## Search for a chosen maximum atomic spin moment among crystals that contain manganese

The search looks among 8 crystals that contain manganese for one with a maximum atomic spin moment of 4.44 μB, within 0.01 μB. Each candidate is calculated in turn with HSE06 in VASP 6.6.1.

For each candidate, the volume per atom was calculated earlier. These values appear below.

```
candidate,volume per atom (Å³)
MnBeSe2 (P-4m2),21.26
MnSe (zinc blende),26.48
Mn2AlCo (F-43m),13.22
MnBe3Se4 (P-43m),19.16
Mn5HgSe2S4 (P3m1),24.52
MnCdTe2 (P-4m2),34.04
MnS (wurtzite),22.97
Mn3BeSe4 (P-43m),23.74
```

In crystals that contain manganese, the volume per atom and the maximum atomic spin moment mostly rise together, as earlier results show. Those with a larger volume per atom thus tend to have a larger maximum atomic spin moment. This guided the search. First, Mn3BeSe4 is tried. It gives a maximum atomic spin moment of 4.53 μB. The value is too high. The search moves to a smaller volume per atom. MnBeSe2, with 21.26 Å³, gives 4.50 μB. The result is above the target. So the next candidate has a smaller volume per atom: MnBe3Se4, at 19.16 Å³. It gives 4.44 μB. This crystal is therefore the one sought.